### Determination of the strain along [0001] under uniaxial stress required for a given density of Al3Pt2 (P-3m1)

We determine the strain along [0001] under uniaxial stress for which the density of Al3Pt2 (P-3m1) comes to 9.75 g/cm³, within 0.01 g/cm³, by a sequence of calculations with PBEsol in VASP. At settings other than -2.4, -1.2, 0, +1.2 and +2.4 %, no runs could be done.

The first run, at 0 %, gives 9.86 g/cm³.

It is known that stretching a crystal usually lowers its density. With the current value too high, the search therefore moves to +2.4 %, where the result is 9.75 g/cm³.

The result therefore agrees with the target of 9.75 g/cm³ within the tolerance, and no further run is needed.